Using rev-vdW-DF2 in VASP, we calculate the electron affinity of 8 films with (110) faces one by one until a value of 4.499 eV, within 0.090 eV, is found. The crystal structures had been relaxed with PBEsol before these calculations. The following table lists the band gap of the candidates, taken from earlier calculations.

| candidate | crystal structure | film | band gap (eV) |
|---|---|---|---|
| GaP(110) | – | 10 Å, P at the surface | 0.9 |
| KH(110) | rock salt | 15.9 Å | 2.2 |
| YAl2N3(110) | Cmc2_1 | 15.0 Å | 1.9 |
| Si(110) | diamond | 5.8 Å, H-capped | 1.5 |
| ZnSnP2(110) | I-42d | 4.0 Å | 1.1 |
| Pb2TeS(110) | P4/mmm | 9.4 Å | 0.2 |
| ZnSe(110) | zinc blende | 17.9 Å | 1.5 |
| GaAs(110) | zinc blende | 8.0 Å | 0.9 |

For films with (110) faces, earlier results indicate that the electron affinity is mostly smaller where the band gap is larger. This trend guides the search.

We start with ZnSnP2(110), which gives 4.401 eV.

This is below the target, so a crystal with a smaller band gap is next: GaP(110), with 0.9 eV. It gives 4.553 eV.

With a result matching 4.499 eV, this crystal is the one sought, identified after two runs.